The aim here is to find the biaxial strain in the (0001) plane at which the density of NaLiTaNbO6 (R3) reaches 5.877 g/cm³, within 0.010 g/cm³. Calculations with PBEsol in Quantum ESPRESSO provide the answer. Runs are available at -0.75, 0, +0.75 and +1.5 % and at no other settings.

To begin with, a run at +1.5 % gives 5.726 g/cm³. So far the result is too low. Physics offers a guide here: stretching a crystal usually lowers its density. Following that hint, the next run uses 0 % and yields 5.851 g/cm³. Since the last step was on course but too small, the next run is placed further along, at -0.75 %, and yields 5.913 g/cm³. Settings -0.75 % and 0 % sit next to each other in the available range, and the target of 5.877 g/cm³ falls between their results. Neither is close enough to count, however. The best that can be offered is 0 %, which gives 5.851 g/cm³, together with a linear estimate of about -0.31 % for where the target would be reached.